Among 12 films with (110) faces, one with an ionisation energy of 5.743 eV (tolerance 0.100 eV) is sought. The ionisation energy is calculated candidate by candidate using PBE+D3(BJ) in GPAW. The crystal structures were relaxed beforehand with PBEsol. Earlier calculations give the following band gap for the candidates:

| candidate | crystal structure | film | band gap (eV) |
|---|---|---|---|
| ZnSe(110) | – | 12 Å, Se at the surface | 1.787 |
| InCuSe2(110) | I-42d | 12.2 Å | 0.479 |
| NaI(110) | rock salt | 9.0 Å | 3.304 |
| AlN(110) | rock salt | 7.2 Å | 0.773 |
| MgSiN2(110) | I-42d | 9.8 Å | 2.665 |
| GaSb(110) | zinc blende | 4.3 Å | 0.945 |
| AlCuTe2(110) | I-42d | 8.5 Å | 0.863 |
| SiCO4(110) | C222_1 | 4.4 Å | 6.592 |
| KF(110) | rock salt | 20.6 Å | 4.712 |
| ZnBeO2(110) | I-42d | 9.0 Å | 2.779 |
| SiO2(110) | C222_1 | 4.3 Å | 5.512 |
| ZnS(110) | zinc blende | 9.5 Å | 2.511 |

Candidates are picked using a trend seen in earlier results for films with (110) faces, where a larger band gap mostly goes with a higher ionisation energy.

Starting with AlCuTe2(110), the result is 5.003 eV. Too low, so ZnSe(110) is chosen next for its larger band gap of 1.787 eV. Its result is 5.649 eV. That matches the target of 5.743 eV, and the search stops after two runs.